Sought here is the pressure at which AsCl5 (C2/m) attains a band gap of 1.487 eV, within 0.008 eV, as calculated with r2SCAN+D3(BJ) in GPAW. Geometries come from an earlier relaxation with HSE06+D3. Only the following settings are available for the runs: 0, 0.5, 1, 1.5 and 2 GPa.

Starting at 0.5 GPa, the calculation yields 1.550 eV. Since the value is too high and the direction is not yet known, a second run follows at 1.5 GPa, giving 1.615 eV. A straight line through the last two runs reaches the target at about -0.47 GPa. The nearest available setting is 0 GPa, which gives 1.484 eV. Since the result falls within the tolerance of the target, the search ends.

For reference, the complete set of runs is tabulated here in chronological order.

```
pressure (GPa)  band gap (eV)
0.5                     1.550
1.5                     1.615
0                       1.484
```